Task: set the number of layers so that the band gap of Sn2SeS3 (Cm) is 0.89 eV, within 0.02 eV. Method: optB86b-vdW. Program: VASP 6.6.1. These calculations start from structures relaxed with another method, r2SCAN+D3(BJ). Only the settings 1, 2, 3 and 4 layers can be computed.

Start at 4 layers. The run gives 0.76 eV. Run 1 was at an end of the available range. The value was too low. The search continues on the one remaining side. Setting 2 layers gives 1.03 eV.

The target falls between the runs at 2 layers and 4 layers. The run at 3 layers lies between them. It gives 0.89 eV. The result is close enough to the target. No further run is needed.